The goal is to find the biaxial strain in the (0001) plane that gives ZrHf2Se2S4 (P3m1) a mean nearest-neighbour distance of 2.581 Å, within 0.001 Å. Calculations with PBE+D3(BJ) in GPAW are used for this. The calculations can only be done at -1, -0.5, 0, +0.5 and +1 %.

At 0 %, the first run gives 2.574 Å. So far the result is too low. Since stretching a crystal usually moves its atoms apart, the next setting should be +0.5 %. The run with +0.5 % gives 2.578 Å. A linear estimate from the last two runs puts the target near +0.88 %. The closest setting I can use is +1 %. The result there is 2.581 Å. The result matches 2.581 Å within the tolerance. So the search stops after three runs.